Finding a crystal with a chosen band gap among crystals that contain tin

Here we have 13 crystals that contain tin, and we look for one with a band gap of 1.72 eV, within 0.10 eV. The band gap is calculated for one candidate at a time with HSE06@PBE in GPAW. Keep in mind that the structures were first relaxed with PBE, and only then were the values calculated with another method.

The mean atomic mass is already known for every candidate. Here it is:

| candidate | structure | mean atomic mass (u) |
|---|---|---|
| Sn2SeS3 | R-3m | 68.76 |
| GeSnO4 | I4_1md | 42.56 |
| SrSnO2 | R3m | 59.58 |
| BaAl2SnO6 | R32 | 40.60 |
| GeSnSb4S8 | P1 | 66.78 |
| Cd2SnF6 | I4/mmm | 50.84 |
| K2SnPbCl6 | P4/mmm | 61.68 |
| MoSnH2O6 | R-3 | 31.27 |
| MgCdSn3Se5 | Cm | 88.77 |
| SnO2 | I4_1/amd | 50.24 |
| Si4GeSnN8 | Pm | 29.70 |
| Sn4TeSeS6 | Cm | 72.81 |
| SnO2 | C2/c | 50.24 |

Earlier results for crystals that contain tin show that those with a higher mean atomic mass mostly have a smaller band gap. We use this to guide our choice.

The first candidate is Cd2SnF6, which gives 2.75 eV.

The value is above the target. We move to a higher mean atomic mass and pick Sn2SeS3, with 68.76 u, which gives 1.48 eV.

The linear estimate from the last two results is a mean atomic mass of about 65.37 u. Among those left, GeSnSb4S8 is nearest at 66.78 u, and its result is 1.82 eV.

This crystal meets the target of 1.72 eV, so no more candidates need to be checked. In total the search took three runs.